In this example we search for a value of the share of Ga replaced by Al. At that value, the lattice parameter a of Ga2Au (antifluorite) should be 6.0802 Å, give or take 0.0060 Å. We use SevenNet-l3i5 in SevenNet 0.13.0 for every run. Keep in mind that only a few settings are available. They are 0, 25, 62.5, 87.5 and 100 %.

We begin at 62.5 %. The first run gives 6.1132 Å. The result is above the target. We do not yet know the direction to move. We try 87.5 % and get 6.0778 Å. This result is within the tolerance. No more runs are needed. We can also estimate the exact setting. Interpolating between the runs, exactly 6.0802 Å is reached at about 85.8 %.